One at a time, 14 crystals of space group F-43m that contain ruthenium are calculated with PBE in GPAW until one gives a volume per atom of 15.227 Å³ within 0.100 Å³.

The table below lists the known mean atomic mass of every candidate.

\begin{tabular}{lr}
\hline
candidate & mean atomic mass (u) \\
\hline
TiAlAgRu & 71 \\
MnGaPtRu & 105 \\
CoNi2Ru & 69 \\
TaRuGePbO6 & 66 \\
CuRu2P2I2 & 83 \\
NbAlAgRu & 82 \\
AlCoNiRu & 61 \\
AlAgRuW & 105 \\
AlNiRuW & 93 \\
TaAlAgRu & 104 \\
TiTaCuRu & 98 \\
AlCu2Ru & 64 \\
TiTaRu4 & 106 \\
AlCoCuRu & 63 \\
\hline
\end{tabular}

Among crystals of space group F-43m that contain ruthenium, a higher mean atomic mass has mostly gone with a larger volume per atom in earlier results. The choice of candidates follows this trend. First in line is AlAgRuW, with a volume per atom of 15.457 Å³. A lower mean atomic mass is needed, and TaAlAgRu (104 u) is calculated next, returning 16.011 Å³. With TaAlAgRu, the rule of thumb based on mean atomic mass fails, and the result moves away from the target. The search continues. Since the value is too high, TiTaCuRu is tried next, having a lower mean atomic mass of 98 u. It yields 15.229 Å³. Since this agrees with the target of 15.227 Å³, the search ends with this crystal.